We search 8 crystals that contain palladium for a density of states at the Fermi level of 1.44 states/eV per atom, allowing 0.04 states/eV per atom. One candidate at a time is calculated with PBE in SIESTA 5.4.2. Table: volume per atom for each candidate, taken from earlier calculations.

| candidate | volume per atom (Å³) |
|---|---|
| MnFe4Pd2Pt (Pmmm) | 13.82 |
| NiPdSi2 (Pmn2_1) | 13.79 |
| MnNi4Pd2Pt (Pmmm) | 13.01 |
| PdSi (Pnma) | 15.15 |
| CoPdRuSi6 (I4mm) | 14.89 |
| MnCo4Pd2Pt (Pmmm) | 13.14 |
| Ag2Pd (Immm) | 17.00 |
| Ni3PdGe4 (Pm) | 14.65 |

For crystals that contain palladium, earlier results link volume per atom and density of states at the Fermi level: where the volume per atom is larger, the density of states at the Fermi level is mostly lower. This trend guides the choice.

We start with Ag2Pd and obtain 0.29 states/eV per atom. Too low, so we move to a smaller volume per atom. For NiPdSi2, with 13.79 Å³, the result is 0.32 states/eV per atom. The value falls short of the target. A crystal with a smaller volume per atom is next, MnNi4Pd2Pt with 13.01 Å³, and it gives 1.42 states/eV per atom. MnNi4Pd2Pt reaches the target, at 1.42 states/eV per atom, after three runs in total.